# A search among crystals that contain nitrogen for a given band gap

Which of 8 crystals that contain nitrogen has a band gap of 2.14 eV, within 0.10 eV? The band gap is calculated for one candidate at a time, with LAK in VASP. Before these calculations, the structures had been relaxed with r2SCAN.

The table below gives the mean atomic mass of each candidate, which is already known.

\begin{tabular}{lrr}
\hline
candidate & structure & mean atomic mass (u) \\
\hline
Zr2HfCN2 & P-3m1 & 66.8 \\
Y3ScIn2N6 & Pmmm & 52.1 \\
Li2CN2 & I4/mmm & 10.8 \\
Zr2RuN3 & P-3m1 & 54.3 \\
InAlN2 & I-42d & 42.5 \\
ZrZnAl2N4 & Pm & 33.3 \\
Ta2Nb3N5 & Immm & 71.1 \\
Ta3WN4 & Imm2 & 97.8 \\
\hline
\end{tabular}

We choose candidates using a trend in earlier results for crystals that contain nitrogen. In these, the band gap is mostly smaller when the mean atomic mass is higher. For Ta2Nb3N5, the first candidate, the calculated band gap is 0.00 eV. Since the value is too low, we move to a lower mean atomic mass. The candidate is ZrZnAl2N4 (33.3 u), which gives 3.21 eV. A straight line through the last two results puts the target at a mean atomic mass of about 45.9 u. Of the candidates left, InAlN2 comes nearest, with 42.5 u. It gives 2.17 eV. The value fits the target within the tolerance. The search ends after three runs.